Screening crystals of space group F-43m by their formation energy

Here 14 crystals of space group F-43m are checked one at a time for a formation energy of -3.3144 eV/atom, to within 0.0300 eV/atom, using r2SCAN in the unnamed plane-wave code. Here is the mean nearest-neighbour distance of each candidate, from earlier calculations.

```
candidate   mean nearest-neighbour distance (Å)
Mg2GaTl                                   3.084
LiMgAuSn                                  2.869
InNi2Ag                                   2.661
TiAlCuRh                                  2.618
Mg2AlTl                                   3.073
MnCoRhGe                                  2.552
ZrTaV4                                    2.695
NbWMo2                                    2.760
InCu2Ag                                   2.717
MgScTlAg                                  2.990
TaWMo2                                    2.760
ZrMnIrGe                                  2.682
Mg2InTl                                   3.183
BaSrZrNbO6                                2.209
```

Among crystals of space group F-43m, a larger mean nearest-neighbour distance has mostly gone with a higher formation energy in earlier results. That guides the choice here.

1. Candidate one is MgScTlAg, which gives -0.2811 eV/atom.
2. That is too high, so next is a crystal with a smaller mean nearest-neighbour distance. This is BaSrZrNbO6, at 2.209 Å, and it gives -3.3163 eV/atom.

That matches -3.3144 eV/atom within the tolerance, so this is our crystal.